## Crystals that contain tin: locating a crystal by its maximum zone-centre phonon frequency without LO shift

Calculations with PET-MAD-S 1.6 in UPET, done one candidate at a time, were used to find which of 8 crystals that contain tin has a maximum zone-centre phonon frequency without LO shift of 341.17 cm⁻¹, within 10.00 cm⁻¹. For guidance, the known mean atomic mass of every candidate is listed below.

| candidate | structure | mean atomic mass (u) |
|---|---|---|
| SiGe2Sn | I-42d | 73.01 |
| Cs2BaSnBr2Cl4 | I4/mmm | 82.35 |
| LiAlSn | half-Heusler | 50.88 |
| CdGe2SnN4 | Cm | 54.05 |
| Cu2Ag3PdSn2 | Pm | 99.32 |
| ZnSn2F6 | Immm | 46.31 |
| CdAu2SnTe4 | I-42m | 141.93 |
| BaCdSn2 | Amm2 | 121.79 |

Earlier results for crystals that contain tin show that those with a higher mean atomic mass mostly have a lower maximum zone-centre phonon frequency without LO shift. That guides the choice here.

I started with Cu2Ag3PdSn2. Result: 179.63 cm⁻¹. Too low, so next a crystal with a lower mean atomic mass: Cs2BaSnBr2Cl4 (82.35 u), which gives 248.32 cm⁻¹. A linear estimate through the last two runs gives about 59.41 u in mean atomic mass. The closest candidate not yet run is CdGe2SnN4, at 54.05 u. It gives 841.66 cm⁻¹. From a straight-line estimate the target should lie at a mean atomic mass of about 77.92 u. Next is SiGe2Sn (73.01 u), giving 382.09 cm⁻¹. Result after four runs: no hit. Based on the values so far and the search rule, the crystal being sought should have a mean atomic mass between 73.01 u and 82.35 u, but none of the untried candidates falls in that range. Closest was SiGe2Sn at 382.09 cm⁻¹.